Picking from crystals that contain gallium the crystal closest to a target bulk modulus

Target: a bulk modulus of 167.4 GPa, give or take 7.0 GPa. Candidates: 17 crystals that contain gallium. Method: PET-MAD-S 1.6 in UPET 0.3.1, one crystal per run.

Here is the formation energy of each candidate, known from earlier calculations:

| candidate | structure | formation energy (eV/atom) |
|---|---|---|
| GaAg2BS4 | I-4 | -0.513 |
| Al3Ga4As7 | R3m | -0.517 |
| GaAg9Sn2 | P-3m1 | 0.044 |
| GaInBi2 | P3m1 | -0.030 |
| Sc2GaN3 | P-3m1 | -1.541 |
| GaInAs2 | P3m1 | -0.373 |
| Al3GaSbAs3 | R3m | -0.462 |
| GaIn6Te6Se | R3m | -0.395 |
| Al3Ga3Sb5As | P3m1 | -0.272 |
| Al2GaIn2N5 | R3m | -0.727 |
| Al4GaN5 | R-3m | -1.225 |
| Ga4InBi3P2 | R3m | -0.116 |
| AlGaIn6P8 | P1 | -0.413 |
| Al3Ga2As3N2 | R3m | -0.409 |
| AlGa3In2P6 | P3m1 | -0.469 |
| Ga5Sb3P2 | Imm2 | -0.297 |
| NaGaF4 | Cmcm | -2.982 |

For crystals that contain gallium, earlier results point one way: a higher formation energy mostly comes with a lower bulk modulus. The choice of candidate follows this.

Starting with Al4GaN5, we get a bulk modulus of 242.3 GPa. Since that is too high, we pick a crystal with a higher formation energy, namely GaInAs2 at -0.373 eV/atom. It gives 58.1 GPa. Join the last two results with a straight line and the target falls at a formation energy near -0.879 eV/atom. We take Al2GaIn2N5, with -0.727 eV/atom, and get 172.1 GPa. That settles it. This crystal is the one looked for.